**A screen of films with (001) faces that contain oxygen for a chosen electron affinity**

Which of 10 films with (001) faces that contain oxygen has an electron affinity of 4.815 eV, within 0.200 eV? We calculate the electron affinity with PBEsol in CP2K, one candidate at a time. The crystal structures were relaxed beforehand with r2SCAN.

Here is the band gap for each candidate, taken from earlier calculations.

```
candidate      crystal structure    film  band gap (eV)
HfO2(001)                 rutile   8.0 Å           3.33
SiGeO4(001)              P-42_1m   5.6 Å           2.89
BaO2(001)                 I4/mmm  16.9 Å           2.14
NbAlO4(001)                 C2/m  12.3 Å           3.22
CaMoO4(001)               I4_1/a  11.3 Å           3.27
BaCuO2(001)                 Cmcm   4.0 Å           0.55
HfMoN2O2(001)               C2/m  13.0 Å           1.23
BaTeO3(001)               P2_1/m   6.8 Å           3.64
AuO(001)                    C2/c   5.1 Å           0.20
BiPO4(001)                  Cmcm   3.6 Å           3.11
```

Earlier results for films with (001) faces that contain oxygen show that a larger band gap mostly goes with a smaller electron affinity. This guides the choice. We start with AuO(001). The result is 5.993 eV. Too high. We move to a larger band gap and pick HfMoN2O2(001), whose band gap is 1.23 eV. This gives 5.787 eV. Above the target. Next candidate: BaO2(001), with a larger band gap of 2.14 eV. Result: 2.257 eV. The search ends here without a match. The results so far and the search rule place the wanted band gap between 1.23 eV and 2.14 eV. No untried candidate falls in that range. The closest result is that of HfMoN2O2(001), at 5.787 eV.